### Finding a crystal with a given band gap among crystals of space group C2/m

Among 14 crystals of space group C2/m, the task is to identify a crystal whose band gap equals 1.546 eV within 0.200 eV. Each candidate in turn is calculated with GLLB-SC in GPAW 26.7.0. The crystal structures used here had been relaxed beforehand with PBE+D3(BJ). The following table gives the mean atomic mass of each candidate, which is known beforehand.

```
candidate  mean atomic mass (u)
Hf2TiS6                      66
SnSeS                        77
W2TeSe3                     122
ZrSeS                        67
MgZnBr4                      68
HfSn2Se6                     99
HfPt2Se6                    116
WMoS4                        68
MgCdCl4                      46
HfSnSe4                     102
Cd2HgCl6                     71
WMoSe4                       99
BiI                         168
MgCdS10                      38
```

Earlier results for crystals of space group C2/m indicate that a higher mean atomic mass mostly goes together with a smaller band gap. The choice of candidates was based on this.

For MgCdCl4, the first candidate, the band gap is 6.391 eV. As this is above the target, the next candidate is W2TeSe3, whose mean atomic mass of 122 u is higher. Its calculation yields 1.160 eV. By a linear estimate from the last two runs, the target lies at a mean atomic mass of about 116 u. The calculation for the nearest remaining candidate, HfPt2Se6 with 116 u, gives 0.290 eV. The result for HfPt2Se6 moved away from the target, contrary to the rule of thumb, which shows that the mean atomic mass is not the only factor. The search nevertheless continues. Since the result lies below the target, the next candidate should have a lower mean atomic mass. This is HfSn2Se6, with 99 u, and its calculation gives 0.512 eV. The value falls short of the target, and the search therefore moves to a lower mean atomic mass. For SnSeS, with a mean atomic mass of 77 u, the result is 1.432 eV. This value meets the target within the tolerance, so this crystal is the one being looked for.